Finding the biaxial strain in the (0001) plane that gives AlBP2 (P3m1) a chosen strain normal to the plane

At which biaxial strain in the (0001) plane does the strain normal to the plane of AlBP2 (P3m1) reach -0.6 %, within 0.1 %? Calculations with r2SCAN in VASP answer this. The choice is limited to -2, -1, +1 and +2 %, since runs are possible only there.

At -1 %, the first run gives 0.3 %.
So far the result is too high, and a crystal that is stretched in a plane usually gets thinner across it. The search therefore continues with +2 %, giving -0.6 %.
This meets the target of -0.6 % within the tolerance after two runs.